### Finding the right strain along [001] under uniaxial stress for a chosen transverse strain in Si (diamond)

The goal is a transverse strain of 0.219 % for Si (diamond), give or take 0.040 %. The question is what strain along [001] under uniaxial stress gets there. We use PBE calculations in SIESTA 5.4.2 to find out. Runs were possible at a fixed set of settings only. These were -1.6, -0.8, +0.8 and +1.6 %.

A first calculation at −1.6 % gives 0.429 %. It is known that a crystal that is stretched in one direction usually shrinks across it. With the value too high, the search turns to +0.8 %. The result there is −0.218 %.

Fitting a straight line to the last two runs gives about −0.82 %. So the next run is at −0.8 %. It gives 0.213 %. That meets the target of 0.219 %, so the search is over.

Below is a list of every run, from first to last.

```
strain (%)  transverse strain (%)
−1.6                        0.429
0.8                        −0.218
−0.8                        0.213
```